## Crystals that contain vanadium: identification of a crystal with a target formation energy

Among 12 crystals that contain vanadium, one with a formation energy of −0.3207 eV/atom (tolerance 0.0800 eV/atom) is sought. Each candidate is calculated in turn at the PBEsol level in GPAW.

Values of mean nearest-neighbour distance for each candidate, from earlier calculations, are listed below.

| candidate | mean nearest-neighbour distance (Å) |
|---|---|
| ZrVW (Imma) | 2.7721 |
| V4Ge5Sn (Imm2) | 2.5009 |
| V6SiGe (Pm-3) | 2.3685 |
| V3W (P4/mmm) | 2.6111 |
| LaVGe4 (F222) | 2.7617 |
| Hf2VRh (I4_1/amd) | 2.7539 |
| Sc2NbVAl4Sb4 (C222) | 2.7749 |
| TiVSi2Ge2 (F222) | 2.5392 |
| VMnO4 (Cmmm) | 1.8914 |
| NbVN2 (P-3m1) | 2.1081 |
| VMoSi2 (Pmmm) | 2.5020 |
| BaVO3 (cubic perovskite) | 2.1199 |

In earlier results for crystals that contain vanadium, mean nearest-neighbour distance and formation energy mostly increase together. Candidates are chosen accordingly. The search starts with Hf2VRh, which gives −0.4087 eV/atom. The result falls short of the target. The next candidate has a larger mean nearest-neighbour distance: Sc2NbVAl4Sb4 (2.7749 Å), which gives −0.2843 eV/atom. This meets the target of −0.3207 eV/atom, so the search ends with this crystal after two runs.